Let's search 8 crystals that contain tellurium for one whose band gap comes to 0.75 eV, within 0.05 eV, calculating one candidate at a time with HSE06 in the unnamed plane-wave code. So we start from what earlier calculations give for the formation energy of each candidate:

| candidate | formation energy (eV/atom) |
|---|---|
| GeSn2Te2Se2 (C2/m) | -0.171 |
| GaInAg2TeSe3 (P1) | -0.518 |
| Cd4HgTe4Se (R3m) | -0.558 |
| AlCu2AgTe4 (I-42m) | -0.238 |
| Zn3In3AsP2Te3 (Cm) | -0.467 |
| ZnCu2GeTe2Se2 (P1) | -0.391 |
| Zn4CdTe4Se (Imm2) | -0.652 |
| In2Cu2TeSeS2 (P1) | -0.522 |

Earlier results for crystals that contain tellurium show that those with a higher formation energy mostly have a smaller band gap, so we use that to choose. The first candidate is In2Cu2TeSeS2, and it gives 0.46 eV. Below the target. Next is Cd4HgTe4Se, whose formation energy is lower at -0.558 eV/atom, giving 0.77 eV. So this is the crystal we were looking for.